Steering TaNO (P2_1/c) towards a target density through the biaxial strain in the (001) plane

Our target is a density of 11.549 g/cm³ for TaNO (P2_1/c), within 0.030 g/cm³, and the setting to vary is the biaxial strain in the (001) plane. Each run is a PET-MAD-S 1.6 calculation in UPET. Any answer has to come from a short list, since runs are available at -4.5, -3, -1.5 and 0 % and nowhere in between.

Starting at 0 %, we obtain 10.919 g/cm³. So far the value is too low. Since stretching a crystal usually lowers its density, the next setting to try is -3 %, which gives 11.359 g/cm³. A linear estimate from the last two runs points to roughly -4.3 %, so the next run is at -4.5 %, the nearest available, giving 11.569 g/cm³. Close enough to the target of 11.549 g/cm³, that result ends the search.